The task: find the biaxial strain in the (0001) plane that gives SiGe6Sn3 (R3m) a density of 5.288 g/cm³, within 0.008 g/cm³. We use PBEsol in VASP. The available runs use -1, -0.5, 0, +0.5 and +1 %, and nothing lies in between.

At 0 %, the first calculation yields 5.246 g/cm³.

At this point the value is too low. The next run uses −0.5 %, because stretching a crystal usually lowers its density, and it gives 5.286 g/cm³. That is close enough to the target of 5.288 g/cm³, and the search ends here.